Setting the static permittivity of ZnBeS2 (P3m1) by biaxial strain in the (0001) plane

We looked for the biaxial strain in the (0001) plane that brings the static permittivity of ZnBeS2 (P3m1) to 8.05 (tolerance 0.04), calculating with PBE in VASP. Only -3, -1.5, 0, +1.5 and +3 % can be used as settings for the runs.

Starting at 0 %, we obtain 8.34. The value lies above the target, so a second point at +3 % was calculated to fix the direction. It gives 8.87. The last two points, joined by a straight line, meet the target at about -1.6 %. We used -1.5 %, the nearest setting, which gives 8.18. Drawing a straight line through the last two results suggests about -2.3 %. The nearest setting we can use is -3 %, giving 8.04. That is within the tolerance of the target, so the search stops here.